Our goal is a crystal with an energy above the bulk of 0.256 J/m², within 0.020 J/m², chosen from 12 sheets that contain copper. The calculations use PBE+D3(BJ) in VASP, and we run them for one candidate at a time.

Earlier calculations give us the layer spacing of every candidate. These values are collected in the following table.

```
candidate      form  layer spacing (Å)
Ni3CuI8    2 layers               6.44
CuSbPCl    2 layers               7.14
CuTe       2 layers               6.81
Mg3CuCl8   2 layers               5.84
CuI        3 layers               7.11
GaCuBr4    3 layers               6.11
GaCuI4     3 layers               6.66
CuAgI2     2 layers               6.21
CuTeBr     2 layers               5.57
ScCuAsCl   2 layers               7.04
MgCuBr3Cl  2 layers               6.13
Cu3Bi2     2 layers               7.23
```

Among sheets that contain copper, a larger layer spacing mostly goes together with a higher energy above the bulk, as earlier results show. This gives us a useful hint for choosing the next candidate.

1. The first candidate is CuTe. Its energy above the bulk comes out as 0.586 J/m².
2. To bring the value down, a crystal with a smaller layer spacing is needed. Mg3CuCl8, with a layer spacing of 5.84 Å, gives 0.219 J/m².
3. The last two results define a straight line, and that line meets the target at a layer spacing of about 5.94 Å. Of the remaining candidates, GaCuBr4, with 6.11 Å, is the best match. It gives 0.258 J/m².

This falls within the tolerance, so the search is complete after three runs, and this crystal is our answer.